### Finding the pressure that gives Ba2SrTi3O9 (Cmmm) the wanted density

Using Quantum ESPRESSO with PBEsol, I searched for the pressure at which the density of Ba2SrTi3O9 (Cmmm) comes to 6.39 g/cm³, within 0.03 g/cm³. The settings we could run are 0, 5, 10 and 20 GPa. Nothing in between was computed.

The first calculation, at 0 GPa, gives 5.83 g/cm³.

The value so far is too low. Since pressure raises the density, the next run goes to 10 GPa, which gives 6.13 g/cm³.

A straight line through the last two runs reaches the target at about 18.7 GPa. The nearest available setting is 20 GPa, which gives 6.38 g/cm³.

That meets the target of 6.39 g/cm³: 20 GPa gives 6.38 g/cm³, after three runs in total.

Below is the full list of runs, in the order I made them.

| pressure (GPa) | density (g/cm³) |
|---|---|
| 0 | 5.83 |
| 10 | 6.13 |
| 20 | 6.38 |